### Determining the biaxial strain in the (100) plane needed for a given volume per atom of Ge3Sn (P-4m2)

We wish to determine the biaxial strain in the (100) plane that brings the volume per atom of Ge3Sn (P-4m2) to 26.10 Å³, to within 0.06 Å³. The calculations are made in MACE with MACE-MPA-0. Only the settings -2, -1, 0, +1 and +2 % are available for the calculations.

We begin at −2 % and obtain 25.48 Å³. The value so far is too low. We know that stretching a crystal usually gives it more volume, so the next setting to try is 0 %. It gives 26.06 Å³. With this result the target is met within the tolerance. In total the search required two runs.